This section determines, by PBE calculations in GPAW, the thickness of a film with (11-20) faces that brings the ionisation energy of LiGaSe2 (R3m) to 5.74 eV within 0.03 eV. Runs can be performed at 4.1, 6.1, 8.1 and 10.1 Å, and at no other setting.

The first run, at 4.1 Å, gives 6.27 eV. With 6.1 Å, the next run gives 5.83 eV. This setting was chosen because the first run, made at the outermost available setting, gave a value above the target, which leaves settings on one side only. The previous step did not go far enough, so the setting is moved on in the same direction, to 8.1 Å. This gives 5.75 eV. With this result the target of 5.74 eV is reached within the tolerance, and the search stops.